Screening crystals of space group C2/m by band gap

Which of 16 crystals of space group C2/m has a band gap of 7.80 eV, within 0.30 eV? To find out, I calculated the band gap of the candidates one at a time with GLLB-SC in GPAW. All structures had first been relaxed with PBE, and the calculations were made on those.

The known values of mean atomic mass for the candidates are these:

```
candidate    mean atomic mass (u)
ZnPtSe2                       105
Si2Sn                          58
Al2Se3                         58
Ca4AsPI2                       65
TiZnTl2S4                      81
Li2AlGaO4                      22
HfSi3O8                        33
SiGe4                          64
ZnSnO3                         46
Sc2Si2O7                       23
Na2CO3                         18
Mg3SnPb2Se6                    90
Cs2PdI2F4                      78
Si3SnO8                        28
TaVO5                          45
GaInS3                         56
```

For crystals of space group C2/m, earlier results indicate that the band gap is mostly smaller where the mean atomic mass is higher. The choice of candidates followed this.

The first candidate was TiZnTl2S4, for which the band gap came out as 1.03 eV. As the value was too low, I moved to Na2CO3, whose mean atomic mass of 18 u is lower. It gave 8.09 eV. This crystal is therefore the one sought, found after two runs.